Which of 11 crystals of space group Pmn2_1 has a maximum zone-centre phonon frequency without LO shift of 776.33 cm⁻¹, within 20.00 cm⁻¹, was determined by calculating the maximum zone-centre phonon frequency without LO shift of the candidates one by one with PET-OMat-S in UPET. For each candidate, the volume per atom obtained in earlier calculations is summarized in the table below.

| candidate | volume per atom (Å³) |
|---|---|
| TiWO5 | 13.575 |
| HfTaSiGe | 17.664 |
| GaAlSb2 | 30.144 |
| Li2MgSiS4 | 20.470 |
| HfGeO4 | 11.224 |
| Mn2PtRuP2 | 13.585 |
| MnCrSi2 | 11.877 |
| Ti2Ag2SiGe | 16.458 |
| TiPdGe2 | 16.402 |
| ZrNiGe2 | 16.566 |
| ZrPdSi2 | 15.886 |

Earlier results for crystals of space group Pmn2_1 show that those with a larger volume per atom mostly have a lower maximum zone-centre phonon frequency without LO shift. This trend was used to guide the choice of candidates.

The first candidate was TiPdGe2, for which a maximum zone-centre phonon frequency without LO shift of 256.02 cm⁻¹ was obtained. A crystal with a smaller volume per atom was required, since the result was too low. For HfGeO4, with 11.224 Å³, the calculation yielded 781.24 cm⁻¹. Agreement within the tolerance was thereby obtained, and the search among the crystals was ended after two runs.